# Adjusting the biaxial strain in the (0001) plane to obtain a given minimum direct gap in ZrSnSe3S (P3m1)

To find the biaxial strain in the (0001) plane for which the minimum direct gap of ZrSnSe3S (P3m1) is 1.68 eV (within 0.01 eV), I ran a series of HSE06@PBE calculations in GPAW. Prior to these calculations, the crystal structures were relaxed with PBE+D3(BJ). Only -1, 0, +1 and +2 % can be used as settings.

The first run, at +2 %, gives 1.85 eV. First run: an extreme setting, and the value is too high. There is nothing further out in that direction, so the search moves the other way. 0 % gives 1.75 eV.

A linear estimate from the last two points gives about -1.4 %, so I chose the nearest available setting, -1 %. This yields 1.68 eV. That is close enough to the target of 1.68 eV, and no further runs were needed.